For 12 crystals of space group I-4, the task is to find one whose minimum direct gap equals 1.8 eV within 0.3 eV, by calculating the minimum direct gap of single candidates in VASP with mBJ. These calculations start from structures relaxed with a different method, PBEsol.

For guidance, the mean atomic mass of every candidate, known in advance, is tabulated below.

```
candidate  mean atomic mass (u)
AlGa4Sb5                     91
HfGe2SnO8                    48
GaCdSbS4                     62
BAsO4                        25
BPO4                         18
LaScNb2O8                    41
LiZnPS4                      33
YNbSi2O8                     30
ScNO4                        20
CuAuRe2O8                    63
GaInB2N4                     33
AlNO4                        17
```

In earlier results for crystals of space group I-4, the mean atomic mass and the minimum direct gap mostly move in opposite directions: a higher mean atomic mass goes with a smaller minimum direct gap. This trend is used in selecting the next candidate.

The search begins with AlGa4Sb5, giving 1.1 eV.

As the last result is too low, CuAuRe2O8, with a lower mean atomic mass (63 u), was calculated next and gave 0.6 eV.

Against the expected trend, CuAuRe2O8 moved the value further from the target. Factors other than the mean atomic mass therefore play a part, and the search goes on. Being below the target, the result points to a lower mean atomic mass. For HfGe2SnO8 (mean atomic mass 48 u), the calculation gave 4.0 eV.

A straight line through the last two results put the target at a mean atomic mass of about 58 u. Of the remaining candidates, GaCdSbS4 came nearest (62 u) and gave 1.8 eV.

The target of 1.8 eV is thereby met within the tolerance, and this crystal is identified as the one sought.